**Screening crystals of two elements for a target volume per atom**

Which of 12 crystals of two elements has a volume per atom of 23.34 Å³, within 0.70 Å³? The volume per atom is calculated for one candidate at a time with PBE in VASP.

Already available for all candidates is the mean atomic mass, listed here:

| candidate | mean atomic mass (u) |
|---|---|
| ZnC (CsCl type) | 38.70 |
| Mo2Sn3 (Pm-3m) | 109.61 |
| LuTa2 (P6/mmm) | 178.96 |
| CuRh2 (fluorite) | 89.79 |
| AlN (I-4m2) | 20.49 |
| Sn2O (Pn-3m) | 84.47 |
| Lu4C3 (Pm-3m) | 105.13 |
| Bi2Se3 (I4/mmm) | 130.97 |
| CuSb2 (CdI2 type) | 102.36 |
| Be7S (R-3) | 11.89 |
| Bi3F2 (P-3m1) | 132.99 |
| Ti4Ta (I4/mmm) | 74.48 |

Among crystals of two elements, a higher mean atomic mass has mostly gone with a larger volume per atom in earlier results, and the search uses this as a guide.

The first candidate is AlN, with a volume per atom of 10.42 Å³. The result is below the target. The next candidate, Mo2Sn3, has a higher mean atomic mass of 109.61 u and gives 27.24 Å³. Joining the last two results with a straight line points to a mean atomic mass of roughly 88.95 u. Of those left, CuRh2, at 89.79 u, is nearest. It gives 15.38 Å³. By a linear estimate from the last two results, the target lies near a mean atomic mass of 103.09 u. The closest remaining candidate is CuSb2 (102.36 u), which gives 23.20 Å³. This crystal is the one that was looked for, so the search ends after four runs.